### The pressure needed for a chosen minimum optical phonon frequency in Pt2Si (I4/mmm)

The question is at which pressure the minimum optical phonon frequency of Pt2Si (I4/mmm) reaches 139 cm⁻¹, within 1 cm⁻¹. We answer it with r2SCAN calculations in the unnamed code. The settings we can actually compute are 0, 1.5, 3 and 6 GPa, and no others.

We start at 0 GPa and get 136 cm⁻¹. The first run used a setting at the end of the range. Its result was too low. Only settings on one side remain. The next run uses 3 GPa. It gives 142 cm⁻¹. Drawing a line through the last two points puts the target near 1.5 GPa. We take 1.5 GPa, the closest option, and get 139 cm⁻¹. That is inside the tolerance. No further runs are needed.